Which of the crystals that contain ruthenium has the required density of states near the Fermi level?

Among 16 crystals that contain ruthenium, which one has a density of states near the Fermi level equal to 0.30 states/eV per atom, to within 0.04 states/eV per atom? We answer this by calculating the density of states near the Fermi level of candidates in turn, using RPBE in SIESTA. Before these calculations were made, each structure was relaxed using PBEsol. We start from the following table, which gives the known mean atomic mass of each candidate.

```
candidate  structure  mean atomic mass (u)
HfRuSn2O6     P4/mmm                    61
RuSnPb2O6       I4/m                    73
Nb2Co3Ru3      P-4m2                    83
Ta2FeRu       P4/mmm                   130
Al2FeRu       P4/mmm                    53
Co2RhRu         R-3m                    80
Sr2NbRuO6       C2/m                    47
MnAl2Ru       P4/mmm                    52
NiRu          P4/mmm                    80
RuRe            R-3m                   144
FeRu3       P6_3/mmc                    90
TiNbRu2       P4/mmm                    86
AlRuBi2O6        R-3                    64
Fe2PdRu         Pmmm                    80
Sr2RuSnO6      Fm-3m                    49
BaAl2RuO6        R32                    39
```

We are guided by earlier results for crystals that contain ruthenium: within this group, a higher mean atomic mass mostly goes with a higher density of states near the Fermi level. The search opens with Nb2Co3Ru3, which gives 1.09 states/eV per atom. The result is above the target. The next candidate should have a lower mean atomic mass, and BaAl2RuO6, at 39 u, gives 0.32 states/eV per atom. That matches the target of 0.30 states/eV per atom, so this crystal is the one sought.